Which of 12 films that contain lithium has an electron affinity of 1.79 eV, within 0.07 eV? We calculated the electron affinity with HSE06@PBE in GPAW, one candidate at a time. Prior to these calculations, the geometries were relaxed with r2SCAN. For each candidate, the band gap is already available from earlier calculations and is given in the table below.

| candidate | crystal structure | film | band gap (eV) |
|---|---|---|---|
| Li2GeO3(100) | Cmc2_1 | 9.7 Å | 5.65 |
| LiBC(11-20) | P6_3/mmc | 4.1 Å | 0.91 |
| Li2HCl(11-20) | R-3m | 8.3 Å | 4.58 |
| Li2S(110) | antifluorite | 6.0 Å | 4.12 |
| LiBO2(010) | P2_1/c | 6.6 Å | 6.83 |
| LiBr(001) | rock salt | 8.3 Å | 5.93 |
| Li3Al2GaO6(010) | C2/m | 8.5 Å | 5.12 |
| NaLiSiH6(110) | F-43m | 10.0 Å | 2.88 |
| LiCl(110) | rock salt | 8.9 Å | 6.26 |
| Li2SiO3(110) | Cmc2_1 | 4.6 Å | 5.80 |
| CsLiS(11-20) | P6_3/mmc | 8.5 Å | 3.00 |
| LiF(110) | rock salt | 10.1 Å | 8.04 |

Among films that contain lithium, a larger band gap has mostly been found together with a smaller electron affinity in earlier results, and the selection of candidates was guided accordingly.

1. The search started with LiBr(001), whose electron affinity comes out as 1.46 eV.
2. As the result falls short of the target, we turned to a crystal with a smaller band gap, namely Li3Al2GaO6(010) (5.12 eV), which yields 2.22 eV.
3. Fitting a straight line to the last two points, the target corresponds to a band gap near 5.58 eV. Li2GeO3(100), at 5.65 eV, is the nearest candidate left and yields 1.84 eV.

The result lies within the tolerance, and this crystal is therefore the one sought.